Among 9 crystals of space group Im-3m, one is sought with a density of 9.010 g/cm³, within 0.300 g/cm³. Since each density must be calculated with EAM in LAMMPS 22 Jul 2025, the candidates are taken one by one.

Each candidate's mean atomic mass is available beforehand and is shown in the table.

| candidate | mean atomic mass (u) |
|---|---|
| Ta3Mo5 | 127.8 |
| AlFe3Co4 | 53.8 |
| Al4NiPt3 | 94.0 |
| Fe4Co3Ni | 57.4 |
| Al4Co3Ni | 42.9 |
| Al12Cu3Pt | 44.3 |
| Fe4Co3Pt | 74.4 |
| Fe4Co3Pd | 63.3 |
| Ta7Ag | 171.8 |

Earlier results for crystals of space group Im-3m show that those with a higher mean atomic mass mostly have a higher density. This guides the choice of the next candidate. For AlFe3Co4, taken first, the result is 7.636 g/cm³. Too low. We move to a higher mean atomic mass and take Fe4Co3Pt, whose mean atomic mass is 74.4 u. The result is 10.826 g/cm³. From the last two results, a linear estimate places the target near a mean atomic mass of 62.7 u. Fe4Co3Pd, with 63.3 u, is the nearest candidate left and gives 8.895 g/cm³. With this value the target of 9.010 g/cm³ is met within the tolerance, and this crystal is taken as the one sought.